## Selection from crystals that contain silicon by effective hole mass

Which of 12 crystals that contain silicon has an effective hole mass of 0.593 mₑ, within 0.060 mₑ? The effective hole mass is calculated with r2SCAN in GPAW, one candidate at a time.

The table lists the band gap of the candidates, as obtained in earlier calculations.

\begin{tabular}{lr}
\hline
candidate & band gap (eV) \\
\hline
Ca3SiS (Imma) & 0.9 \\
TiSiO4 (I4\_1md) & 2.1 \\
SiSn3O8 (Immm) & 2.3 \\
Si5Ge3Sn2 (Cm) & 0.3 \\
SiSn3O8 (C2/m) & 2.2 \\
SiSe2 (P6\_222) & 1.3 \\
Mg2Si (antifluorite) & 0.4 \\
HfNiSi (half-Heusler) & 0.8 \\
BaSi6N8 (Imm2) & 3.8 \\
SiSn3O8 (R-3) & 2.1 \\
MgCu2SiSe4 (Pmn2\_1) & 1.3 \\
HfSi2SnO8 (Immm) & 3.5 \\
\hline
\end{tabular}

In earlier results for crystals that contain silicon, the effective hole mass is mostly larger when the band gap is larger. This relation is used to select the next candidate.

For Mg2Si, the first candidate, the effective hole mass comes out as 0.260 mₑ.

With the result too low, the search turns to a larger band gap. Ca3SiS, with 0.9 eV, gives 0.763 mₑ.

Linear estimation from the last two results places the target near a band gap of 0.7 eV. The closest remaining candidate is HfNiSi, at 0.8 eV, which gives 0.626 mₑ.

This matches the target within the tolerance, so this crystal is the one sought.